## Band gap screening of crystals of space group C2/m against a target value

The aim is to find which of 13 crystals of space group C2/m has a band gap of 2.26 eV, to within 0.20 eV. The band gap is calculated for one candidate at a time with PBEsol+D3(BJ) in SIESTA 5.4.2. The candidates and their mean nearest-neighbour distance, as obtained in earlier calculations, are tabulated below.

| candidate | mean nearest-neighbour distance (Å) |
|---|---|
| Al2O3 | 1.79 |
| CsAg3S2 | 2.64 |
| ZnCdCl4 | 2.50 |
| Bi4AsSe4Br | 2.89 |
| In2Si2O7 | 1.73 |
| In2Ge2O7 | 1.84 |
| MgCdH4O4 | 1.23 |
| CsCu3S2 | 2.44 |
| Lu2Si2O7 | 1.74 |
| O | 1.23 |
| Bi4AsTe4Br | 3.04 |
| Bi4AsIO4 | 2.48 |
| Ga2O3 | 1.87 |

Earlier results for crystals of space group C2/m show that those with a larger mean nearest-neighbour distance mostly have a smaller band gap, and this guides the choice of candidates.

In2Si2O7 is taken first, and its band gap is 2.74 eV. This is too high, so a crystal with a larger mean nearest-neighbour distance comes next: Ga2O3, whose mean nearest-neighbour distance is 1.87 Å. It gives 2.13 eV. With this the search is complete after two runs: this is the crystal required.